## Finding the strain along [110] under uniaxial stress at which MgAuSn (half-Heusler) reaches a target density

The task is to tune the strain along [110] under uniaxial stress for MgAuSn (half-Heusler) until its density is 8.315 g/cm³, give or take 0.006 g/cm³. Each run is a PBE+D3 calculation in CP2K. The available settings are -1.2, 0, +1.2 and +2.4 %. No other values can be run.

The search begins at 0 %, where the value is 8.273 g/cm³.
So far the value is too low. Physics helps here: stretching a crystal usually lowers its density. The next run therefore uses -1.2 % and gives 8.316 g/cm³.
This is within the tolerance. The search ends after two runs.
Interpolated between runs: 8.315 g/cm³ at about -1.17 %.